Our aim was to locate the pressure at which SiC (zinc blende) has a lattice thermal conductivity at 300 K of 533.74 W/(m K), allowing a deviation of 5.00 W/(m K), and we did this through a series of PBEsol calculations in VASP. The calculations could only be carried out at 0, 3, 6 and 9 GPa, so the answer has to be read from these settings.

Our starting point was 0 GPa, where the calculation gave 462.53 W/(m K). After the first run, made at an extreme of the range, came out too low, the direction of the search was fixed, and the following run at 3 GPa produced 497.41 W/(m K). A linear estimate from the latest two points places the target at roughly 6.1 GPa, and the run at the nearest setting, 6 GPa, returned 532.22 W/(m K). The result matches the target of 533.74 W/(m K) within the tolerance, and with three runs made the search was finished.

To close this part of the report, the table below sets out each run in the order in which it was made.

| pressure (GPa) | lattice thermal conductivity at 300 K (W/(m K)) |
|---|---|
| 0 | 462.53 |
| 3 | 497.41 |
| 6 | 532.22 |